At which biaxial strain in the (001) plane does the mean nearest-neighbour distance of W3MoO12 (Pmm2) reach 1.8247 Å, within 0.0030 Å? This was determined by PET-OMat-S calculations in UPET 0.3.1. Results can be obtained at -4.5, -3, -1.5 and 0 %, but not at intermediate or further settings.

At 0 %, the initial calculation yields 1.8732 Å. So far the value is too high. It is known that stretching a crystal usually moves its atoms apart. The search therefore continues with -1.5 %, and the result is 1.8463 Å.

From a linear estimate based on the last two runs, about -2.7 % is expected to give the target. The calculation is therefore run at -3 % and returns 1.8263 Å. This agrees with the target of 1.8247 Å within the tolerance, and the search ends after three runs.

The following table gives all runs described above, in the order in which they were made.

| strain (%) | mean nearest-neighbour distance (Å) |
|---|---|
| 0 | 1.8732 |
| -1.5 | 1.8463 |
| -3 | 1.8263 |